This section seeks the biaxial strain in the (001) plane that brings the volume per atom of Ge2Sb2Te3Se2 (Cm) to 32.3 Å³ within 0.1 Å³, using a series of PBE calculations in GPAW. The set of settings at which calculations were possible is limited to 0, +1.5, +3 and +4.5 %.

The search begins at +4.5 %, where the value obtained is 33.3 Å³. The value obtained so far is too high. Since stretching a crystal usually gives it more volume, the next run uses +3 %, which gives 32.3 Å³. The result is therefore within the tolerance, and the search concludes.